Calculations with r2SCAN in VASP 6.6.1 are used to find out which share of B replaced by Al brings the mean nearest-neighbour distance of BN (single layer) to 1.6061 Å, to within 0.0200 Å. No settings other than 0, 25, 50, 75 and 100 % can be used in the calculations.

The search starts at 0 %, where the result is 1.4444 Å. Since the first result was too low and it came from the setting at the very end of the range, the search had to move in the only direction left. This led to 25 %, which gave 1.4944 Å. A straight line through the last two runs reaches the target at about 81 %. The nearest setting available is 75 %, which gives 1.6165 Å. With this value inside the tolerance, the search is finished.